Calculations with LDA in VASP were used to find the biaxial strain in the (0001) plane at which the in-plane stress of Mg2ZnO3 (P3m1) came to −1.685 GPa, to within 0.300 GPa. Runs were available for -1.6, -0.8, +0.8 and +1.6 %, and only for these.

The first run, at −1.6 %, gave −3.423 GPa.

The result up to this point was too low, and more stretching needs more tensile stress. The search accordingly moved to −0.8 %, where the value was −1.578 GPa. Since this met the target within the tolerance, the search was complete after two runs.